**Finding the share of Sn replaced by W that gives SnO2 (rutile) the wanted density**

We searched for the share of Sn replaced by W that brings the density of SnO2 (rutile) to 10.925 g/cm³ within 0.200 g/cm³, calculating each setting with r2SCAN in the unnamed plane-wave code. Calculations are available only at 0, 25, 50, 75 and 100 %, so the answer is limited to these settings.

The first run, at 0 %, gives 6.902 g/cm³. With the first run at an extreme setting giving too low a value, there was only one way to go, and 25 % was run next, giving 7.669 g/cm³. Since the value moved toward the target without reaching it, we went on to 75 %, which yields 9.630 g/cm³. The change was in the right direction but too small, and the next run, at 100 %, goes further. It gives 10.863 g/cm³. This lies within the tolerance around the target of 10.925 g/cm³, so the search ends after four runs.